Aim: among 8 films with (001) faces that contain oxygen, find one with an electron affinity of 5.6 eV, within 0.1 eV. Candidates are calculated one by one with r2SCAN in VASP. Geometries come from an earlier relaxation with PBEsol. Candidates and their band gap from prior calculations:

| candidate | crystal structure | film | band gap (eV) |
|---|---|---|---|
| MgO(001) | rock salt | 4.2 Å | 4.0 |
| Zr3Hf2O10(001) | – | 8 Å, Hf at the surface | 3.7 |
| NbInO4(001) | P2/c | 7.7 Å | 3.1 |
| NaTaO3(001) | Pnma | 10.9 Å | 3.4 |
| In2O3(001) | C2/c | 7.9 Å | 1.9 |
| GeSnO4(001) | P-42_1m | 12.2 Å | 0.5 |
| HfTiO4(001) | C2/m | 12.9 Å | 3.6 |
| TiO2(001) | – | 7 Å, Ti at the surface | 1.9 |

Guide for the search: in films with (001) faces that contain oxygen, earlier results pair a larger band gap mostly with a smaller electron affinity.

The first candidate, Zr3Hf2O10(001), gives 1.8 eV. Since the value is below the target, GeSnO4(001) follows, with its smaller band gap of 0.5 eV. It gives 5.6 eV. Search complete after two runs: GeSnO4(001), with 5.6 eV.